**Finding a crystal with a given elastic constant C13 among crystals of space group P3m1**

Here we search 12 crystals of space group P3m1 for one whose elastic constant C13 comes to 24.6 GPa within 3.0 GPa. Calculations with PET-OMAD-S in UPET are run for one candidate at a time.

Earlier calculations already give the mean nearest-neighbour distance of each candidate, as listed in the following table.

```
candidate,mean nearest-neighbour distance (Å)
CdGeN2,1.92
Zn3Hg3TeS5,2.40
CdPbTe2,2.88
Ti8V2C3N3,2.18
In2CS,2.28
AlGa2Sb3,2.65
Y3Sc2GaN6,2.30
Zn2HgTeSe2,2.49
ZnCdSeS,2.44
BeCd2Se3,2.43
Al2Ga3InP6,2.38
MgZnCd2S4,2.42
```

Among crystals of space group P3m1, earlier results show that the elastic constant C13 is mostly lower when the mean nearest-neighbour distance is larger. This guided which candidate we tried.

Our first choice is Y3Sc2GaN6, with a calculated elastic constant C13 of 90.1 GPa. This is too high, so we next take a crystal with a larger mean nearest-neighbour distance: CdPbTe2, whose mean nearest-neighbour distance is 2.88 Å. It gives 22.6 GPa. This crystal fulfils the target of 24.6 GPa. It is the one we were looking for, found after two runs.